**Matching a wanted volume per atom among crystals of space group Pmc2_1 that contain selenium**

We have 8 crystals of space group Pmc2_1 that contain selenium and want one with a volume per atom of 26.40 Å³, allowing 0.10 Å³. Calculations with Stillinger-Weber in LAMMPS are made for one candidate at a time. The table below lists the mean atomic mass of each candidate, which is already known.

| candidate | mean atomic mass (u) |
|---|---|
| Zn2SeS | 60.4 |
| ZnCd3Se4 | 89.8 |
| Cd2SeS | 84.0 |
| Hg2SeS | 128.1 |
| ZnCdSe2 | 83.9 |
| Zn2TeSe | 84.3 |
| Hg2TeSe | 151.9 |
| ZnCdSeS | 72.2 |

For crystals of space group Pmc2_1 that contain selenium, earlier results suggest that mean atomic mass and volume per atom mostly rise together. A candidate with a higher mean atomic mass is therefore likely to have a larger volume per atom, and we choose accordingly.

The first candidate is Zn2TeSe, and its volume per atom comes out as 25.62 Å³. We fall short of the target, so the next candidate is Hg2SeS, with a higher mean atomic mass of 128.1 u. Its result is 26.58 Å³. This is too high, so we turn to a crystal with a lower mean atomic mass: ZnCd3Se4, whose mean atomic mass is 89.8 u. It gives 26.38 Å³. This is the crystal we were looking for, and the search ends here after three runs.